Among 12 crystals of three elements, I wanted one with a maximum zone-centre phonon frequency without LO shift of 412 cm⁻¹, to within 10 cm⁻¹. The maximum zone-centre phonon frequency without LO shift was calculated with PET-OMat-S in UPET for one candidate at a time. Earlier calculations already give the volume per atom for all candidates. Here they are:

```
candidate              volume per atom (Å³)
Cu6SeS5 (Cm)                           17.4
Ta2NbMo3 (P4/mmm)                      16.9
Sc3In2N5 (C2/m)                        12.1
CsRe2P2 (I4/mmm)                       23.2
Ti3WSi4 (Pmm2)                         14.9
Si5Ge6Sn (Pm)                          23.1
La2MgS4 (spinel)                       28.3
AlGaAu (half-Heusler)                  19.0
LaCdGe (P-6m2)                         26.1
CuAuI2 (R3m)                           31.2
NbW3Si8 (Immm)                         14.0
La2ZnAg (P4/mmm)                       27.3
```

I chose the next candidate using a trend from earlier results for crystals of three elements: where the volume per atom is larger, the maximum zone-centre phonon frequency without LO shift is mostly lower.

I began with La2ZnAg and got 112 cm⁻¹. To bring the value up I chose NbW3Si8, with a smaller volume per atom (14.0 Å³). It gives 415 cm⁻¹. That is close enough to 412 cm⁻¹, so the search ends with this crystal.